The problem is to find which of 13 films that contain silicon has a work function of 4.44 eV, within 0.04 eV. The work function is calculated with PBE in VASP, for one candidate at a time.

Earlier calculations provide the mean nearest-neighbour distance for every candidate. These values are collected below.

```
candidate        crystal structure                    film  mean nearest-neighbour distance (Å)
Co2NiSi6(100)               I4/mmm                   7.6 Å                                 2.31
HfTiSi2Ge2(100)                 C2                   4.4 Å                                 2.55
CoAuSi2(100)                Pmn2_1                   3.5 Å                                 2.24
TiSi(010)                     Cmmm                  10.5 Å                                 2.63
TiSiGe(001)                   C2/c                   8.7 Å                                 2.53
TiCo2MoSi2(100)             Pmn2_1                   5.4 Å                                 2.33
CoIrSi4(11-20)                R-3m                   5.8 Å                                 2.31
TiVSi4(010)                   Amm2                   7.0 Å                                 2.45
TiSi2(001)                       –  7 Å, Si at the surface                                 2.47
CoNiSi2(010)                Pmc2_1                  11.7 Å                                 2.26
NiPdRuSi6(100)                I4mm                   3.9 Å                                 2.36
Ti2SiGe(010)                  C2/m                   3.7 Å                                 2.63
Ta3Si4Ge2(001)                  C2                   6.7 Å                                 2.61
```

For films that contain silicon, earlier results indicate that the work function is mostly smaller where the mean nearest-neighbour distance is larger. The choice of candidate is guided accordingly.

We begin with HfTiSi2Ge2(100), for which the calculation gives 4.25 eV.

This is too low, so a crystal with a smaller mean nearest-neighbour distance is taken next: TiVSi4(010), with a mean nearest-neighbour distance of 2.45 Å. It gives 4.50 eV.

From a linear estimate based on the last two results, the target should lie at a mean nearest-neighbour distance of about 2.47 Å. The nearest candidate left is TiSi2(001) (2.47 Å), which gives 4.43 eV.

The value is within the tolerance of the target, and this crystal is the one sought.